Searching crystals that contain silver for a target effective hole mass

One candidate at a time, PBEsol calculations in VASP give the effective hole mass of 11 crystals that contain silver, until one reaches 0.250 mₑ within 0.040 mₑ. The candidates and their band gaps, as found in earlier calculations, are these:

| candidate | structure | band gap (eV) |
|---|---|---|
| Ag4SeSO8 | F222 | 0.489 |
| Cs2CuAgO2 | C2/m | 1.232 |
| La3AgGeS7 | P6_3 | 1.832 |
| CuAg2SeC3S2N3 | Cm | 1.917 |
| Cu7AgO4 | C2/m | 0.521 |
| InAg3S2 | Ibam | 0.450 |
| YAgF4 | R-3m | 2.150 |
| Ag3Cl2F | I4/mmm | 0.466 |
| Ag2ICl | P3m1 | 0.812 |
| CrAgS2 | R3m | 0.493 |
| Cs2AgBiI5Br | I4mm | 0.679 |

Among crystals that contain silver, a larger band gap has mostly gone with a larger effective hole mass in earlier results, and the search uses this. The calculation for YAgF4, the first candidate, gives 3.637 mₑ. The last value is too high. A smaller band gap points to InAg3S2, at 0.450 eV, which gives 0.164 mₑ. A straight line through the last two results puts the target at a band gap of about 0.492 eV. Of the remaining candidates, CrAgS2 comes nearest, with 0.493 eV, and it gives 0.750 mₑ. This is too high, so a crystal with a smaller band gap is next: Ag3Cl2F, with 0.466 eV. It gives 0.709 mₑ. No crystal meeting the condition was found in four runs. Taken together with the guiding rule, the results narrow the wanted band gap to the interval between 0.450 eV and 0.466 eV. The untried candidates all lie outside it, so the search ends. The closest value obtained was 0.164 mₑ, for InAg3S2.